This search goes through 11 crystals of four elements to find one with a maximum lasting d-shell moment of 2.72 μB, within 0.20 μB. The maximum lasting d-shell moment is calculated with PBEsol+DMFT in w2dynamics, one candidate at a time. One detail to keep in mind is that the crystal structures were relaxed with r2SCAN before these calculations were made. The DMFT results are for the paramagnetic state at 600 K. Before we start, let's look at the maximum instantaneous d-shell moment of each candidate, as found in earlier calculations.

```
candidate            max. instantaneous moment of a d shell (μB)
Ba2TiRuO6 (P4/mmm)                                          1.78
Al3WMo2O12 (C2/m)                                           1.58
TiCrSiC3 (P3m1)                                             2.22
InNi4Sn2Sb (I4/mmm)                                         0.95
ZrMo2CN2 (Imm2)                                             1.74
ZrFe2PbO6 (R32)                                             4.70
Ba2NbFeO6 (Fm-3m)                                           4.73
FeCoRuGe (P3m1)                                             2.90
TaNbGa2O8 (P2)                                              1.35
NbW2CN2 (Amm2)                                              1.63
Fe4Co2SiGe (P-4m2)                                          2.70
```

For crystals of four elements, earlier results show a common pattern: when the maximum instantaneous d-shell moment is larger, the maximum lasting d-shell moment is mostly larger as well. Let's use that to pick candidates.

To start, we calculate ZrMo2CN2 and obtain 0.16 μB.

That falls short, so the next candidate is FeCoRuGe, with a larger maximum instantaneous d-shell moment of 2.90 μB. Its result is 2.72 μB.

This is the crystal we were looking for, so the search is finished.